## Selection of a crystal with a prescribed volume per atom from crystals that contain aluminium

Calculations with r2SCAN in VASP are used to find, among 9 crystals that contain aluminium, one whose volume per atom equals 16.063 Å³ within 0.500 Å³. One candidate is calculated at a time. The following table gives the known mean atomic mass for all candidates.

\begin{tabular}{lrr}
\hline
candidate & structure & mean atomic mass (u) \\
\hline
Al2SbAs & P3m1 & 62.66 \\
Nb3Al & Pm-3n & 76.43 \\
YScAl2N4 & P2/m & 30.48 \\
Al2NiAg & P-6m2 & 55.13 \\
Al2CuRh & P4mm & 55.10 \\
Al3InAs2P2 & P1 & 50.94 \\
AlGa2BSb4 & Cm & 83.03 \\
Nb3Al8 & C2/m & 44.96 \\
KAlMo2O8 & P-3m1 & 32.16 \\
\hline
\end{tabular}

The choice of candidate is guided by earlier results for crystals that contain aluminium: where the mean atomic mass is higher, the volume per atom is mostly larger as well.

The first calculation, for Al3InAs2P2, yields 22.848 Å³. As the result exceeds the target, the next candidate should have a lower mean atomic mass. YScAl2N4, with 30.48 u, yields 10.647 Å³. A straight line through the last two results puts the target at a mean atomic mass of about 39.56 u. Of the remaining candidates, Nb3Al8 comes nearest (44.96 u) and gives 15.924 Å³. This crystal is the one that was sought, and the search ends here.